Which biaxial strain in the (001) plane gives SiGeN2O (P2_1) a minimum direct gap of 5.56 eV, within 0.03 eV? We answer this with HSE06@PBE calculations in GPAW 26.7.0. Before these calculations, we relax the crystal structures with PBEsol. Here the calculation accepts only a few settings, namely -2.4, -1.2, 0, +1.2 and +2.4 %.

We begin at 0 %, which gives 5.40 eV. The value lies below the target. A single run gives no direction, so we add a second run at +1.2 %, which gives 5.22 eV.

If we draw a straight line through the last two results, it hits the target near -1.1 %. At -1.2 %, the nearest setting, we obtain 5.55 eV. We are now within the tolerance, so no further run is needed. The search takes three runs in total.